This entry searches for the strain along [0001] under uniaxial stress at which MgZnO2 (R-3m) has a minimum direct gap of 2.766 eV, within 0.010 eV. All runs use LDA in GPAW 26.7.0. Structures were relaxed with PBE before these calculations. Runs are available only at -1.2, 0, +1.2 and +2.4 %.

The search starts at 0 %. The result is 2.691 eV.

Too low. A second run at −1.2 % shows which way to go. It gives 2.766 eV.

This meets the target of 2.766 eV. No further runs.